A search of crystals that contain caesium for a given formation energy

The formation energy is to be calculated with LDA in GPAW, one crystal at a time, until one of 12 crystals that contain caesium is found with a value of -1.2515 eV/atom, within 0.0700 eV/atom. The table below summarises the mean nearest-neighbour distance for each candidate, taken from earlier calculations.

```
candidate,structure,mean nearest-neighbour distance (Å)
Cs2TeCl6,Fm-3m,2.751
Cs2SnCl6,Fm-3m,2.675
Cs2YAsSe,P-6m2,3.072
CsLiSe,P4/nmm,2.913
CsMg4As2P,P4/mmm,2.743
Cs2NbSbO6,Fm-3m,2.185
CsLuS2,R-3m,2.837
Cs2InTlF6,Fm-3m,2.346
Cs2Ge2Br3Cl3,Cm,2.762
CsPbIBr2,P4/mmm,3.168
CsW2O6,Fd-3m,2.052
Cs2Ge2I2Br3Cl,P1,2.847
```

For crystals that contain caesium, earlier results suggest that the mean nearest-neighbour distance and the formation energy mostly rise together. Candidates with a larger mean nearest-neighbour distance are therefore expected to have a higher formation energy.

Cs2YAsSe is calculated first, and its formation energy is -0.6966 eV/atom. The value is too high, so the search turns to a smaller mean nearest-neighbour distance: Cs2Ge2Br3Cl3, at 2.762 Å, gives -1.4828 eV/atom. A linear estimate from the last two results places the target near a mean nearest-neighbour distance of 2.853 Å. The closest remaining candidate is Cs2Ge2I2Br3Cl, with 2.847 Å, which yields -1.3483 eV/atom. The straight line through the two latest results reaches the target at a mean nearest-neighbour distance near 2.908 Å, so CsLiSe, at 2.913 Å the nearest remaining choice, is calculated next. It gives -1.2658 eV/atom. The result matches the target of -1.2515 eV/atom within the tolerance, and this crystal is the one sought. The search ends after four runs.